Among 10 crystals of 5 elements, a crystal with a shear modulus of 8.54 GPa within 2.00 GPa is sought. The candidates are calculated one after another with PET-OMAD-S in UPET. As a starting point, the mean nearest-neighbour distance of each candidate, as determined in earlier calculations, is shown below.

```
candidate	mean nearest-neighbour distance (Å)
Sc2AlGaIn2N6 (Cm)	1.986
Sc2Ta2Al3GaSi4 (C2)	2.660
MgHgSnSe2S2 (C2)	2.479
AlIn6BP6N2 (Imm2)	2.156
Ag3AuHg4Te4I4 (Pm)	2.719
AlTlPt4P3I3 (P3m1)	2.515
Sc2Al2GaInN6 (C2)	2.088
MgZnSi2Sb2As2 (C2)	2.476
Na6AsPSe4S4 (P1)	2.448
AlGa2InSb2As2 (Cm)	2.532
```

In earlier results for crystals of 5 elements, crystals with a larger mean nearest-neighbour distance were mostly found to have a lower shear modulus, and this was taken into account in choosing the next candidate.

A value of 119.98 GPa is found for the first candidate, Sc2Al2GaInN6.

This result is too high, so a crystal with a larger mean nearest-neighbour distance is taken next: Ag3AuHg4Te4I4, with a mean nearest-neighbour distance of 2.719 Å. It gives 7.22 GPa.

This crystal meets the target within the tolerance and is thus the one being looked for.